Among 9 crystals of space group P-42m that contain sulfur, I search for a band gap of 0.415 eV within 0.050 eV, using PBEsol in VASP 6.6.1 for one candidate after another.

The formation energy of each candidate is known from earlier calculations and is listed below.

```
candidate	formation energy (eV/atom)
ZnIn2S4	-0.64
CaCdCu4Sn2S8	-0.58
Ag8SO3	-0.06
ZrHf3S8	-1.38
Cd4Te2SeS	-0.46
Cu2AuAsS4	-0.10
Zr2HfTiS8	-1.32
LiNbAg2S4	-0.70
Mg5Cd3S8	-1.12
```

In earlier results for crystals of space group P-42m that contain sulfur, the band gap mostly falls as the formation energy rises, so a higher formation energy points to a smaller band gap. I picked candidates on that basis.

Starting with LiNbAg2S4, I obtain a band gap of 1.478 eV.

The result is too high. I move to a higher formation energy and try Ag8SO3 (-0.06 eV/atom), which gives 0.245 eV.

A linear estimate gives a formation energy of about -0.15 eV/atom. The nearest remaining candidate is Cu2AuAsS4 with -0.10 eV/atom, and its result is 0.000 eV.

The result for Cu2AuAsS4 moved away from the target, against the rule of thumb, so the formation energy is not all that counts. I continue the search. To bring the value up, I pick Cd4Te2SeS, with a lower formation energy (-0.46 eV/atom), and get 0.419 eV.

So this crystal is the one I was looking for, found after four runs.